Among 12 films with (11-20) faces that contain tellurium, one with an electron affinity of 3.04 eV, within 0.04 eV, is sought. Candidates are calculated one at a time with HSE06@PBE in GPAW 26.7.0. Before these calculations, the structures were relaxed with PBE. The band gap of each candidate, known from earlier calculations, is listed below.

| candidate | crystal structure | film | band gap (eV) |
|---|---|---|---|
| GeSnTeS(11-20) | R3m | 4.2 Å | 1.655 |
| AgSbTeSe(11-20) | P3m1 | 8.5 Å | 1.405 |
| SrPbTe2(11-20) | R-3m | 9.4 Å | 2.140 |
| Ge2SnTeSe2(11-20) | P3m1 | 4.2 Å | 1.542 |
| SnPbTeSe(11-20) | R3m | 6.7 Å | 0.835 |
| GeSn2Te2Se(11-20) | P3m1 | 4.3 Å | 1.337 |
| Y2Te2O(11-20) | P-6m2 | 8.0 Å | 1.792 |
| NaBiTe2(11-20) | R-3m | 4.5 Å | 2.168 |
| MgTe(11-20) | wurtzite | 11.5 Å | 3.345 |
| ZnBeTeS(11-20) | R3m | 5.9 Å | 2.214 |
| MgZnCdTe3(11-20) | P3m1 | 4.5 Å | 3.044 |
| BeTe(11-20) | wurtzite | 16.0 Å | 2.904 |

For films with (11-20) faces that contain tellurium, earlier results show that a larger band gap mostly goes with a smaller electron affinity, and this guides the choice.

The calculation for ZnBeTeS(11-20), taken first, yields 3.78 eV. Since the result lies above the target, the next candidate should have a larger band gap. The choice is MgZnCdTe3(11-20) (3.044 eV), giving 3.02 eV. The crystal sought is thus found, its value meeting the target of 3.04 eV within the tolerance.